# Finding the biaxial strain in the (010) plane that gives Li2CdSnS4 (Pmn2_1) the wanted mean nearest-neighbour distance

Using SevenNet-0 in SevenNet, we looked for the biaxial strain in the (010) plane at which the mean nearest-neighbour distance of Li2CdSnS4 (Pmn2_1) comes to 2.4666 Å, allowing a deviation of 0.0020 Å. The available runs are restricted to -1.5, 0, +1.5 and +3 %, and intermediate settings were not computed.

A first calculation at 0 % yields 2.4450 Å. The value so far is too low, and since stretching a crystal usually moves its atoms apart, the next run moved to +1.5 %, which gave 2.4554 Å. By a linear estimate from the last two results the target lies near +3.1 %, so the next run was at +3 %, the closest available, giving 2.4661 Å. The target, 2.4666 Å, is thus reached within the tolerance after three runs, and the search ends.